For AlCu2Ag2 (R3m), the volume per atom depends on the biaxial strain in the (0001) plane. The aim is a volume per atom of 14.27 Å³, within 0.03 Å³. We calculate it with PET-OMAD-S in UPET 0.3.1. Only the settings -1.6, -0.8, 0, +0.8 and +1.6 % can be computed. Values between them are not available.

The search starts at 0 %, which gives 14.43 Å³. So far the result is too high. It is known that stretching a crystal usually gives it more volume. The search therefore moves to -1.6 %. The value there is 14.15 Å³. The last two runs define a straight line. It meets the target at roughly -0.91 %. The closest setting available is -0.8 %, with a result of 14.29 Å³. That value falls within the tolerance, and the search stops here.

The table gives every run from the steps above. Rows follow the order of calculation.

| strain (%) | volume per atom (Å³) |
|---|---|
| 0 | 14.43 |
| -1.6 | 14.15 |
| -0.8 | 14.29 |